Screening crystals that contain tin for a specified band gap

Of 11 crystals that contain tin, which reaches a band gap of 3.05 eV, within 0.10 eV? Calculations with r2SCAN in GPAW 26.7.0 answer this, one candidate at a time. All calculations used structures relaxed earlier with PBEsol.

For all candidates the mean atomic mass is known and listed below.

| candidate | structure | mean atomic mass (u) |
|---|---|---|
| Sr2HfSnO6 | P4/mmm | 56.8 |
| MnSnO3 | R-3 | 44.3 |
| Si2GeSnO8 | P-4m2 | 31.3 |
| SnTeO4 | Cmmm | 51.7 |
| TiSi2SnO8 | P3 | 29.2 |
| CdCu2SnSe4 | I-42m | 84.3 |
| Cs2SnPbCl6 | P4/mmm | 80.4 |
| Nb2SnO6 | R3 | 44.5 |
| GeSnO4 | Cmmm | 42.6 |
| SrCaSn2O6 | Fm-3m | 46.1 |
| Si3SnO8 | C2 | 27.6 |

Within crystals that contain tin, earlier results show mean atomic mass and band gap mostly moving in opposite directions, a higher mean atomic mass with a smaller band gap. This guides the search. The first candidate is Si3SnO8, with a band gap of 4.24 eV. Too high. Next is a crystal with a higher mean atomic mass: GeSnO4, at 42.6 u. It gives 1.65 eV. Following a linear estimate, the target should lie at a mean atomic mass of about 34.5 u. No remaining crystal is closer to this than Si2GeSnO8, at 31.3 u. Its result is 4.14 eV. The search found no match. By the results and the search rule, the wanted crystal should have a mean atomic mass from 31.3 u to 42.6 u, and no untried candidate lies in that range. The closest result was 4.14 eV, for Si2GeSnO8.